At which share of Si replaced by Ge does the density of SiO2 (P4_12_12) reach 2.1 g/cm³, within 0.1 g/cm³? I answer this with PBE calculations in Quantum ESPRESSO. Available settings: 0, 25, 50, 75 and 100 %. Calculations at other settings are not possible.

Run one, at 50 %: 3.0 g/cm³.

That is too high, and one run does not show which way to go, so I try 75 %. It gives 3.3 g/cm³.

Since the last step went the wrong way, the next run is at 25 %. The result is 2.6 g/cm³.

The last step went the right way but not far enough, so I go on to 0 %. It gives 2.2 g/cm³.

This meets the target within the tolerance, which ends the search after four runs.